Question: which of 12 crystals of space group P-6m2 that contain nitrogen has a volume per atom of 20.529 Å³, within 0.100 Å³? The volume per atom is calculated with PET-MAD-S 1.6 in UPET, one candidate at a time.

The mean atomic mass of each candidate is already known:

```
candidate  mean atomic mass (u)
HfTi5N6                   41.82
W2MoN3                    84.28
Na6AsN                    28.36
W2Mo3N5                   72.56
ScCu2N2Cl                 39.25
ZrHfNb2N4                 63.94
ZnSiN2                    30.37
HfAlN2F                   50.50
Ti4AlInN2                 45.16
Hf2WMoN4                  86.60
InAlN2                    42.45
TaWN2                     98.20
```

In crystals of space group P-6m2 that contain nitrogen, the volume per atom is mostly smaller where the mean atomic mass is higher. Earlier results show this, and we use it to choose. Start with InAlN2. Result: 12.520 Å³. The last result is too low. So a crystal with a lower mean atomic mass is next: Na6AsN, with 28.36 u. It gives 20.505 Å³. The result is within the tolerance. The search ends with this crystal.